**A target effective hole mass among crystals that contain silicon**

The aim is to find, among 9 crystals that contain silicon, a crystal whose effective hole mass comes to 0.48 mₑ within 0.04 mₑ. The effective hole mass of one candidate at a time is calculated with MS2 in VASP. The calculations start from crystal structures that had previously been relaxed with PBEsol.

The following table lists the candidates together with their band gap, which earlier calculations had already provided.

```
candidate,structure,band gap (eV)
Si4SnC5,I-4,1.90
HfZn2SiO6,R3,3.72
TiSiC2,P3m1,1.29
Si3GeO8,C2/m,4.47
HfSi2SnO8,I-4m2,3.34
Si4PbC5,I-4,2.21
SiGe2SnO8,Immm,2.30
MgAg2SiS4,I-4,2.18
Si4GeC5,I-4,1.76
```

The choice of candidates followed a trend seen in earlier results for crystals that contain silicon, where a larger band gap mostly comes with a larger effective hole mass.

For SiGe2SnO8, the first crystal tried, the result is 1.36 mₑ.

Since the value lies above the target, the search moves to a smaller band gap and takes TiSiC2 (1.29 eV), which yields 0.41 mₑ.

Being below the target, this calls for a larger band gap. The next candidate is therefore Si4GeC5, whose band gap of 1.76 eV leads to 0.48 mₑ.

That result matches the target of 0.48 mₑ, so this crystal is the one that was sought.